Which of 11 crystals that contain sulfur has a longitudinal speed of sound of 4.057 km/s, within 0.090 km/s? Candidates are calculated one after another with PET-OMat-S in UPET. The table lists the volume per atom for each candidate, known from earlier calculations.

| candidate | volume per atom (Å³) |
|---|---|
| PdS (P4_2/mmc) | 19.322 |
| Mg2Hg2Te3S (Pmm2) | 32.693 |
| CrCdS2 (R3m) | 23.283 |
| KTaSO2 (P4mm) | 18.911 |
| ZnSn3S4 (Pm-3m) | 23.156 |
| Pb4TeSe2S (Pmmm) | 30.622 |
| Al2NiS4 (C2/m) | 16.748 |
| FeCo8Se4S4 (I4/mmm) | 15.111 |
| Cd3TeSeS (Imm2) | 30.599 |
| PtSn3Se7S (Cm) | 26.743 |
| Nb5Te2S2 (C2/m) | 19.472 |

Among crystals that contain sulfur, a larger volume per atom has mostly gone with a lower longitudinal speed of sound in earlier results, and the search uses this to choose.

Pb4TeSe2S comes first. Its longitudinal speed of sound is 3.070 km/s.

With the result too low, CrCdS2 is chosen for its smaller volume per atom of 23.283 Å³. It returns 4.118 km/s.

With this result, the crystal sought has been found, and the search stops after two runs.